Find the pressure for which the change in volume per atom of LuAuSn (P6_3mc) is -4.62 %, to within 0.30 %. The change in volume per atom comes from MACE-MPA-0 calculations in MACE. The available settings are 1.5, 3, 4.5 and 6 GPa. There are no runs at any other setting.

First run, at 6 GPa: -6.93 %. Too low at an extreme setting means the search can only move one way. The next run uses 3 GPa and returns -3.74 %.

On a straight line through the last two results, the target sits at about 3.8 GPa. At 4.5 GPa, the nearest setting, we get -5.45 %. The search ends without a match. The target of -4.62 % falls between the results for 3 GPa and 4.5 GPa, which are neighbours, but both miss the tolerance. 4.5 GPa comes closest with -5.45 %. Interpolating linearly gives about 3.8 GPa for the target.

All runs so far, in the sequence in which they were made, are collected below.

```
pressure (GPa)  change in volume (%)
6                              -6.93
3                              -3.74
4.5                            -5.45
```